# Candidates with a given minimum optical phonon frequency from crystals of space group Pmn2_1 that contain nitrogen

Among 8 crystals of space group Pmn2_1 that contain nitrogen, one with a minimum optical phonon frequency within 4 cm⁻¹ of 18 cm⁻¹ is sought. Calculations with PET-MAD-S 1.6 in UPET 0.3.1 are run for one candidate at a time. The following table lists the known mean atomic mass of each candidate.

```
candidate  mean atomic mass (u)
VWCN                         65
Li2AlAuN2                    44
ZrTiN                        51
RuWCN                        78
TaWCN                        98
Li2AlCuN2                    22
HfWCN                        97
GaBSbN                       54
```

Guided by earlier results for crystals of space group Pmn2_1 that contain nitrogen, the search assumes that a higher mean atomic mass mostly means a higher minimum optical phonon frequency.

1. The search begins with TaWCN, which gives 140 cm⁻¹.
2. Since the value is above the target, a candidate with a lower mean atomic mass is chosen: Li2AlAuN2, at 44 u. Its result is 20 cm⁻¹.

The search ends here, since this crystal meets the target of 18 cm⁻¹.